We want to find the biaxial strain in the (0001) plane at which the Fermi velocity of W2Mo (CdI2 type) comes to 7.26 ×10⁵ m/s, to within 0.04 ×10⁵ m/s, and use revPBE calculations in GPAW 26.7.0 for this purpose. These calculations start from structures relaxed with PBEsol, not with the method used for the properties themselves. We cannot choose the setting freely, because runs are possible only at -1.5, 0, +1.5 and +3 %.

A first calculation at 0 % yields 7.90 ×10⁵ m/s. That is too high, and a single run does not show which way to move, so a second run follows at +1.5 %. It gives 7.59 ×10⁵ m/s. Drawing a straight line through the last two results, we expect the target near +3.1 %. We run the closest available setting, +3 %, and obtain 7.27 ×10⁵ m/s. This agrees with the target within the tolerance, which concludes the search.